The task: find the biaxial strain in the (0001) plane at which MgCd2O3 (P-3m1) has a volume per atom of 12.00 Å³, give or take 0.03 Å³. Calculations with PBE, run in VASP 6.6.1, will answer it. Before you choose, check which settings are available. The calculations exist only for -2, -1, 0, +1 and +2 %.

Our first try is at 0 %, and it gives 12.31 Å³. So far the value is too high. Since stretching a crystal usually gives it more volume, the next setting should lie on the side this points to, so we try -1 %. It gives 12.16 Å³. A straight line through the last two runs reaches the target at about -2.1 %. The nearest available setting is -2 %, which gives 12.00 Å³. We are now within the tolerance, which ends the search after three runs.

The table below lists every run described above, in the order in which it was made.

| strain (%) | volume per atom (Å³) |
|---|---|
| 0 | 12.31 |
| -1 | 12.16 |
| -2 | 12.00 |